At which biaxial strain in the (001) plane does the band gap of SrS (rock salt) reach 2.41 eV, within 0.01 eV? Calculations with PBE+D3(BJ) in GPAW answer this. We can run at -1.5, -0.75, 0, +0.75 and +1.5 %. No other settings are possible.

The first run, at 0 %, gives 2.48 eV. This lies above the target. A second run at +0.75 % should show which way to go. It yields 2.49 eV. That step was in the wrong direction. A run on the other side, at −0.75 %, gives 2.44 eV. The last two runs, joined by a straight line, hit the target near −1.65 %. The closest available setting is −1.5 %, which gives 2.41 eV. This is within the tolerance of the target, 2.41 eV. The search ends here, after four runs.